**How strain along [001] under uniaxial stress controls the band gap of Si14GeSn (P-42m)**

Calculations in GPAW with r2SCAN are used here. They should find the strain along [001] under uniaxial stress at which Si14GeSn (P-42m) reaches a band gap of 0.349 eV, within 0.008 eV. Only a limited set of settings is available. It consists of 0, +1.5, +3 and +4.5 %.

We start at +3 %. The result is 0.411 eV.

That is too high. One run does not show which way to go. So a second run follows at +1.5 %. It gives 0.465 eV.

The linear estimate from the last two runs is +4.7 %. Nearest to that is +4.5 %, which gives 0.349 eV.

Close enough. The target of 0.349 eV is reached, and the search ends after three runs.